**Maximum zone-centre phonon frequency without LO shift across crystals that contain gallium: looking for a match**

Using PBEsol+D3 in GPAW, I compute the maximum zone-centre phonon frequency without LO shift of one candidate after another among 11 crystals that contain gallium until one is at 369 cm⁻¹ to within 20 cm⁻¹.

Here is the volume per atom of each candidate, as known from earlier work:

```
candidate    structure  volume per atom (Å³)
GaAs         rock salt                  18.4
LiGaS2             R3m                  17.3
GaBP2             P3m1                  15.6
Ga2AsP            P3m1                  21.4
GaInAsP           P3m1                  23.8
Ga2SeS           P-6m2                  22.4
GaAlSb2          P-4m2                  28.4
GaB2PN2          I-4m2                   9.6
GaAs          wurtzite                  22.6
GaAs       zinc blende                  22.6
GaBP2              R3m                  15.7
```

From what I have seen before for crystals that contain gallium, the maximum zone-centre phonon frequency without LO shift tends to fall as the volume per atom rises. I pick candidates on that basis. I started with GaBP2 (P3m1) and got 713 cm⁻¹. That is too high, so next is a crystal with a larger volume per atom: GaAs (wurtzite), at 22.6 Å³. It gives 273 cm⁻¹. By a straight line through the last two points, the target lies at a volume per atom of about 21.1 Å³. Of the candidates left, Ga2AsP is closest with 21.4 Å³. It gives 365 cm⁻¹. This is within tolerance, so the search ends here after three runs.